Finding the pressure at which TiTaSi2 (Pm) reaches a target lattice parameter a

We determine at what pressure the lattice parameter a of TiTaSi2 (Pm) comes to 4.518 Å within a tolerance of 0.006 Å. The calculations are carried out with PBE in the unnamed plane-wave code. Within the present set of calculations, the setting can take only the values 0, 2.5, 5 and 7.5 GPa, and values in between are not accessible.

The first run, at 0 GPa, gives 4.558 Å. As the current result is too high and pressure usually shortens the lattice parameters, the search continues on the side this indicates, with 5 GPa. That run gives 4.481 Å. Fitting a straight line to the last two results suggests a setting of about 2.6 GPa. The run at 2.5 GPa, which is closest to this estimate, gives 4.517 Å. The result therefore agrees with the target of 4.518 Å within the tolerance, and no further runs are needed.